A crystal with the wanted minimum direct gap among crystals of three elements

Task: among 9 crystals of three elements, locate one whose minimum direct gap lies within 0.070 eV of 0.858 eV. Each candidate gets its own PW91 calculation in GPAW 26.7.0. The structures come from an earlier relaxation with PBE, a different method from the one used here.

We already have the mean atomic mass of each candidate, listed here:

| candidate | structure | mean atomic mass (u) |
|---|---|---|
| WSnO5 | Pm | 55 |
| RbAgSe | I4/mmm | 91 |
| AgGaS2 | I-42d | 60 |
| GaInN2 | Pmn2_1 | 53 |
| TiSiO4 | C222_1 | 23 |
| Pb3Se2S | Immm | 135 |
| LaCrO3 | R-3c | 48 |
| Li6Br3N | I4/m | 30 |
| Li2ZnO2 | P2_1/c | 22 |

Earlier results for crystals of three elements show that those with a higher mean atomic mass mostly have a smaller minimum direct gap. This guides the choice of candidates.

First candidate: Li2ZnO2. Its minimum direct gap comes out at 2.344 eV. That is too high, so we move to a crystal with a higher mean atomic mass: AgGaS2, at 60 u. It gives 0.895 eV. That matches 0.858 eV, and the search ends with this crystal after two runs.